We look for the biaxial strain in the (001) plane at which Ti3VSi4 (Pmmm) has a volume per atom of 14.06 Å³, within 0.01 Å³. All runs use r2SCAN in the unnamed plane-wave code. Calculations can be run at -0.5, 0, +0.5 and +1 % and at no other settings.

We start at 0 % and obtain 13.99 Å³. So far the result is too low, and stretching a crystal usually gives it more volume. The search therefore moves to +1 %, giving 14.13 Å³. A straight line through the last two runs reaches the target at about +0.50 %. The nearest available setting, +0.5 %, gives 14.06 Å³. The target, 14.06 Å³, is met within tolerance. Search complete.